Which strain along [1-100] under uniaxial stress gives MoN (P6_3mc) a volume per atom of 9.706 Å³, within 0.008 Å³? We find out by calculation with PBEsol in Quantum ESPRESSO. Runs are available only at -3, -2, -1 and 0 %.

The starting point is 0 %. There the value is 9.808 Å³.

So far the value is too high. We know that stretching a crystal usually gives it more volume. The search therefore moves to -1 %. The result is 9.756 Å³.

Fitting a straight line to the last two runs gives about -2.0 %. So the next run is at -2 %. It gives 9.706 Å³.

The target was 9.706 Å³. This result lies within the tolerance, so we stop after three runs.